We look for the share of In replaced by Al at which In4As3P (Amm2) has a lattice parameter c of 11.43 Å (to within 0.04 Å), using PBEsol in VASP 6.6.1. Runs can be performed at 0, 25, 50, 75 and 100 %, but not at any intermediate setting.

A first run at 0 % gives 12.07 Å.

The first run used an end setting of the range and gave a value that is too high, so only settings on one side remain. We therefore continue with 25 %, which gives 11.85 Å.

A linear estimate from the last two results points to about 73 %, so we run at 75 % and obtain 11.44 Å.

That result meets the target of 11.43 Å within the tolerance, and we stop after three runs.

The table below lists all runs described above, in the order in which they were made.

| share replaced (%) | c (Å) |
|---|---|
| 0 | 12.07 |
| 25 | 11.85 |
| 75 | 11.44 |